The task was to determine at which uniaxial strain along z MgO (rock salt) has a volume per atom of 9.24 Å³ to within 0.01 Å³. I answered it with r2SCAN runs in the unnamed code. Only the settings -2.5, -1, -0.5 and 0 % are open to me for calculations.

Starting point: 0 %, result 9.29 Å³. The last value was too high. Because stretching a crystal usually gives it more volume, I chose -1 % for the next run, and it gave 9.20 Å³. The linear estimate from the two latest runs is -0.56 %. Taking the nearest setting, -0.5 %, I obtained 9.24 Å³. The result lies within the tolerance of the target, so no further runs are needed.

Below I list the complete set of runs described so far, ordered as they were made.

```json
[
  {"strain (%)": 0, "volume per atom (Å³)": 9.29},
  {"strain (%)": -1, "volume per atom (Å³)": 9.20},
  {"strain (%)": -0.5, "volume per atom (Å³)": 9.24}
]
```